Finding the thickness of a film with (10-10) faces at which CdO (wurtzite) reaches a chosen minimum direct gap

To see at which thickness of a film with (10-10) faces CdO (wurtzite) attains a minimum direct gap of 0.74 eV, within 0.02 eV, we run a sequence of calculations with PBE+D3(BJ) in SIESTA 5.4.2. The crystal structures were relaxed beforehand with PBEsol. It is worth stating the constraint explicitly: the only settings available for runs are 6.3, 9.4, 12.6 and 15.7 Å.

We begin at 9.4 Å and obtain 0.47 eV. We are too low, but one run does not show which direction raises the value. A second run at 6.3 Å gives 0.74 eV. This is within the tolerance, and the search is complete after two runs.